Among 12 crystals with the rock-salt structure, I want the one whose maximum zone-centre phonon frequency without LO shift comes to 551 cm⁻¹ within 20 cm⁻¹. The maximum zone-centre phonon frequency without LO shift is calculated with PBEsol in VASP 6.6.1, candidate by candidate.

The mean nearest-neighbour distance of every candidate is known from earlier calculations. I list them here.

```json
[
  {"candidate": "GdN", "mean nearest-neighbour distance (Å)": 2.462},
  {"candidate": "SnC", "mean nearest-neighbour distance (Å)": 2.372},
  {"candidate": "NiH", "mean nearest-neighbour distance (Å)": 1.835},
  {"candidate": "SrO", "mean nearest-neighbour distance (Å)": 2.567},
  {"candidate": "ZrO", "mean nearest-neighbour distance (Å)": 2.271},
  {"candidate": "TlBr", "mean nearest-neighbour distance (Å)": 3.280},
  {"candidate": "SmS", "mean nearest-neighbour distance (Å)": 2.844},
  {"candidate": "EuTe", "mean nearest-neighbour distance (Å)": 3.186},
  {"candidate": "NaF", "mean nearest-neighbour distance (Å)": 2.314},
  {"candidate": "CeC", "mean nearest-neighbour distance (Å)": 2.562},
  {"candidate": "TiB", "mean nearest-neighbour distance (Å)": 2.245},
  {"candidate": "MnTe", "mean nearest-neighbour distance (Å)": 2.792}
]
```

Among crystals with the rock-salt structure, a larger mean nearest-neighbour distance has mostly gone with a lower maximum zone-centre phonon frequency without LO shift in earlier results, so I let the mean nearest-neighbour distance guide my choice.

For MnTe, the first candidate, the maximum zone-centre phonon frequency without LO shift is 166 cm⁻¹. Too low, so next a crystal with a smaller mean nearest-neighbour distance: NiH, at 1.835 Å. It gives 611 cm⁻¹. That is above the target. I move to a larger mean nearest-neighbour distance and take ZrO (2.271 Å), which gives 400 cm⁻¹. Since the value is too low, I pick TiB, whose mean nearest-neighbour distance is smaller at 2.245 Å. Result: 538 cm⁻¹. This is the crystal I was looking for, and the search ends after four runs.